Among 12 crystals that contain palladium, which reaches a volume per atom of 24.785 Å³ to within 0.300 Å³? Calculations with SIESTA at the PBE level, one crystal at a time, decide it.

The known mean atomic mass of each candidate:

| candidate | mean atomic mass (u) |
|---|---|
| In3Au2Pd2Sn (Pmm2) | 133.74 |
| Ti2AuPd (Pmm2) | 99.78 |
| BaNiPdAs2 (P2_1/m) | 90.46 |
| NiPd2RuGe2 (P4/nmm) | 86.31 |
| PdPt2S3 (Cmc2_1) | 98.79 |
| ZrFePdSi2 (I-4m2) | 61.93 |
| NiPdPt2Ge4 (Pm) | 105.72 |
| PdRuGe2 (Pmn2_1) | 88.19 |
| Ti5NiPd2Si8 (Pm) | 45.97 |
| CoPd2RuSi8 (P2/m) | 49.79 |
| PdPb2 (I4/mcm) | 173.61 |
| Pd2Te2SeS (Pm) | 96.51 |

For crystals that contain palladium, earlier results mostly pair a higher mean atomic mass with a larger volume per atom, and this guides the search.

Starting with PdPt2S3, the volume per atom comes out as 18.391 Å³. Too low. Next is PdPb2, with the higher mean atomic mass of 173.61 u, giving 24.684 Å³. This lies close enough to the target of 24.785 Å³, which makes this crystal the answer.